## Search among crystals of space group Cm that contain selenium for a given formation energy

Problem: which of 16 crystals of space group Cm that contain selenium has a formation energy of -0.14 eV/atom, within 0.02 eV/atom? The formation energy is calculated with MACE-MPA-0+D3(BJ) in MACE, one candidate at a time.

The mean atomic mass is already known for each candidate and is listed below.

```
candidate	mean atomic mass (u)
Ga6Se5S	70.4
In8Se5S3	88.1
BiSb3Te5Se	129.1
Ga2TeSe	86.5
Ga5InTe5Se	98.4
As4TeSe4O	75.9
Cd4Te2SeS	102.0
InCdAgSe3	95.3
Ga4TeSeS2	68.7
InSb3Te3Se3	110.0
Cd4HgSe5	104.5
MgCd2Te2Se	97.2
Al6Se5S	49.1
Sn4SeS7	64.9
Cd4TeSe2S	95.9
Bi2Sb2Te4SeS	128.3
```

Earlier results for crystals of space group Cm that contain selenium show that those with a higher mean atomic mass mostly have a higher formation energy. This guides the choice of the next candidate.

The search begins with Cd4Te2SeS, which gives -0.46 eV/atom.

The last result is too low, so the next candidate has a higher mean atomic mass: BiSb3Te5Se, with 129.1 u. It gives -0.15 eV/atom.

This crystal meets the target -0.14 eV/atom within the tolerance, so it is the one sought. The search ends after two runs.